### The pressure at which ZrTiN2 (P4/mmm) reaches the wanted lattice parameter c

For ZrTiN2 (P4/mmm), we want a lattice parameter c of 4.4293 Å (within 0.0020 Å) and ask which pressure gives it. Calculations with PET-MAD-S 1.6 in UPET 0.3.1 were used to find out. The calculations could be done at 0, 2, 4 and 8 GPa only.

The first run, at 8 GPa, gives 4.3954 Å. Our current value is too low. From physics we expect that pressure usually shortens the lattice parameters. Following that, we chose 2 GPa, and it gave 4.4298 Å. That is within the tolerance, so the search stops here.